Among 9 crystals that contain silver, we search for one whose density equals 6.3 g/cm³ to within 0.2 g/cm³. Each candidate is calculated in turn with MACE-MPA-0 in MACE 0.3.16.

Each candidate's mean atomic mass, known beforehand, appears in the table below.

| candidate | structure | mean atomic mass (u) |
|---|---|---|
| K2YAgBr6 | Fm-3m | 75.4 |
| In2NiAg | P2/m | 99.1 |
| TaAgO3 | Fd-3m | 67.4 |
| Zn2AgBiO4 | Pmc2_1 | 64.0 |
| AlInAg2Se4 | I-42m | 84.2 |
| FeAg | P4/mmm | 81.9 |
| AgMo5 | P2/m | 97.9 |
| LiAgO | P6_3/mmc | 43.6 |
| SmGa3Ag | I-4m2 | 93.5 |

Earlier results for crystals that contain silver show that those with a higher mean atomic mass mostly have a higher density. This trend guides the choice among the candidates.

The search starts with AgMo5, whose density is found to be 10.1 g/cm³.

Since the value is too high, we move to a crystal with a lower mean atomic mass, namely Zn2AgBiO4 at 64.0 u. Its result is 7.5 g/cm³.

Drawing a straight line through the two most recent results, the target corresponds to a mean atomic mass of roughly 48.4 u. Of the candidates left, LiAgO (43.6 u) is nearest, and its result is 6.2 g/cm³.

The search thus ends with this crystal, which matches the target of 6.3 g/cm³ within the tolerance. In total it took three runs.